At which pressure does the mean nearest-neighbour distance of Fe8Co7Ni (P4/mmm) reach 2.4599 Å, within 0.0020 Å? Calculations with MEAM in LAMMPS answer this. Calculations are available only at the following settings: 0, 3, 6 and 9 GPa.

A first calculation at 6 GPa yields 2.4494 Å. The value so far is too low. Since pressure usually brings the atoms closer together, the next run moves to 3 GPa, which gives 2.4601 Å. Here the result meets the tolerance, and the search ends. Interpolating between the runs puts the exact value of 2.4599 Å at about 3.06 GPa.